To find which of 10 crystals of space group Pmn2_1 that contain oxygen has a Debye temperature within 9 K of 429 K, I calculated the candidates in turn with MACE-MPA-0, using MACE. The mean atomic mass is already known for every candidate, and I list it below.

| candidate | mean atomic mass (u) |
|---|---|
| HfWO5 | 63.19 |
| Li3SbO4 | 25.82 |
| WSnO5 | 54.65 |
| TiSiO4 | 23.32 |
| TiNbO4 | 34.13 |
| LaLu2AlO6 | 61.18 |
| Ca2SeSO6 | 28.72 |
| ZnBi2O6 | 64.37 |
| MgBi2O6 | 59.81 |
| TiWO5 | 44.53 |

Among crystals of space group Pmn2_1 that contain oxygen, a higher mean atomic mass has mostly gone with a lower Debye temperature in earlier results. I let that steer which candidate to try.

1. The first crystal I calculated was LaLu2AlO6, which gave 360 K.
2. That was too low. I tried WSnO5 next, with a mean atomic mass of 54.65 u, which is lower, and found 423 K.

That makes this the crystal I was after, matching 429 K closely enough.